# Finding the strain along [100] under uniaxial stress that gives MnCuSb (I-4m2) a target density

For MnCuSb (I-4m2), I want the strain along [100] under uniaxial stress that puts the density at 7.557 g/cm³, within 0.005 g/cm³. The runs use PBEsol in VASP 6.6.1. The available settings are -4.5, -3, -1.5 and 0 %, and I have no runs between them.

The run at 0 % comes first and gives 7.462 g/cm³. The last result was too low. Since stretching a crystal usually lowers its density, the target lies toward −3 %, and that run gave 7.535 g/cm³. A linear estimate gives about −3.9 %. The nearest setting to that is −4.5 %, where the result is 7.555 g/cm³. This falls within the tolerance, so I ended the search.